Selection from crystals of four elements by effective hole mass

Among 16 crystals of four elements, a crystal with an effective hole mass of 0.49 mₑ, within 0.08 mₑ, was sought. The effective hole mass was calculated for one candidate at a time with r2SCAN in the unnamed plane-wave code. For each candidate, the minimum direct gap is available from earlier calculations and is given in the following table.

```
candidate            minimum direct gap (eV)
KScHf2O6 (P4/mmm)                        2.4
YV2AlO8 (I-4)                            2.5
Zr4PdPt3Ge4 (P-43m)                      1.1
Zn5Te2Se2S (R3m)                         0.9
BaHfAl2O6 (R32)                          3.8
AlIn3AsP3 (Cm)                           1.4
Ga4GeSb2Se (I-42m)                       0.3
Sc2TaVO8 (I-4)                           2.9
BeCdHgSe3 (P3m1)                         0.6
CdPbTeSe (R3m)                           1.2
LuInSi2O7 (C2)                           4.2
BaCdBiF (P4/nmm)                         0.5
SrZrAl2O6 (P4/mmm)                       2.7
YSc4AlN6 (C2/m)                          1.1
Mg2AlAuTe4 (I-42m)                       1.7
AlGa2In3N6 (P3m1)                        0.5
```

Within crystals of four elements, earlier results link a larger minimum direct gap to a larger effective hole mass in most cases. The candidates were chosen on this basis. For Zn5Te2Se2S, the first candidate, the calculated effective hole mass is 0.27 mₑ. This is below the target, so a crystal with a larger minimum direct gap was chosen next: CdPbTeSe, whose minimum direct gap is 1.2 eV. It gives 0.48 mₑ. This crystal meets the criterion, and the search stops here.